Goal: the strain along [1-100] under uniaxial stress that brings the uniaxial stress of K3NaSe2O8 (P-3m1) to 1.29 GPa, within 0.10 GPa. Each run is a calculation with PBEsol in the unnamed code. The setup allows runs at -3, -1.5, +1.5 and +3 %, with no settings in between or beyond these.

First run: at -1.5 %, the value is -0.72 GPa. So far the result is too low. It is known that more stretching needs more tensile stress. That points to +1.5 % as the next setting, and it gives 0.68 GPa. The straight line through the two latest points crosses the target at roughly +2.8 %. At +3 %, the nearest setting, the value is 1.26 GPa. The target of 1.29 GPa is now met within the tolerance, so the search ends after three runs.